The goal is the biaxial strain in the (010) plane at which Zr2HfCr (Pmmm) has a maximum atomic spin moment of 2.016 μB, to within 0.004 μB. Each run uses PBEsol in GPAW 26.7.0. The available settings are -3, -2, -1 and 0 %. No others can be computed.

A first calculation at 0 % gives 2.097 μB. The value from the first run is too high. That run used an extreme setting, so every remaining setting lies on one side. We try -1 % next and get 2.064 μB. Assuming a straight line through the last two runs, the target falls at about -2.5 %. The nearest setting, -2 %, gives 2.037 μB. A linear estimate from the last two points gives about -2.8 %. We run the closest available setting, -3 %, and get 2.017 μB. The target is met at -3 %, with 2.017 μB. That took four runs in total.